What we want is the strain along [100] under uniaxial stress at which Si7Sn (Cm) has a volume per atom of 22.005 Å³, give or take 0.030 Å³. To find it, we run PBEsol calculations in VASP 6.6.1. Here the choice is fixed in advance: a run is possible at 0, +1.5, +3 and +4.5 % and at no other setting.

At 0 %, the first calculation comes out at 21.583 Å³. We are too low at this point. The physics helps here: stretching a crystal usually gives it more volume. So we move to +3 %, and that gives 21.916 Å³.

A linear estimate from the last two runs points to about +3.8 %. Taking the nearest available setting, +4.5 %, we get 22.068 Å³. So the search ends without a hit. +3 % and +4.5 % are neighbours, and 22.005 Å³ falls between their results, but neither is within the tolerance. The closer one is +4.5 %, at 22.068 Å³. A straight line between the two reaches 22.005 Å³ at about +3.9 %.